### Pressure needed for a given lattice parameter c in GaInO3 (P6_3/mmc)

The question here is at which pressure the lattice parameter c of GaInO3 (P6_3/mmc) reaches 11.8758 Å, within 0.0090 Å. It is answered with LDA calculations in GPAW 26.7.0. Calculations for this entry are available only at 0, 3, 6 and 9 GPa.

A first calculation at 6 GPa returns 11.8271 Å. Given that pressure usually shortens the lattice parameters, a result that is too low calls for a move toward 0 GPa. The run there gives 11.9487 Å.

A straight line through the last two runs reaches the target at about 3.6 GPa. The nearest available setting is 3 GPa, which gives 11.8813 Å. The value is close enough to the target of 11.8758 Å, which ends the search after three runs.